Calculations with PBE+D3(BJ) in SIESTA are used to find at which pressure the volume per atom of Si3P4 (P6_3/m) comes to 20.883 Å³, within 0.030 Å³. Only the settings 0, 0.5, 1, 1.5 and 2 GPa can be used.

First run: 0 GPa, giving 21.402 Å³. So far the value is too high. We know that pressure lowers the volume per atom. The search therefore moves to 0.5 GPa and obtains 21.270 Å³. From a straight line through the last two points, the target lies at about 1.97 GPa. The run at 2 GPa gives 20.890 Å³. The target is met within the tolerance, and the search is complete.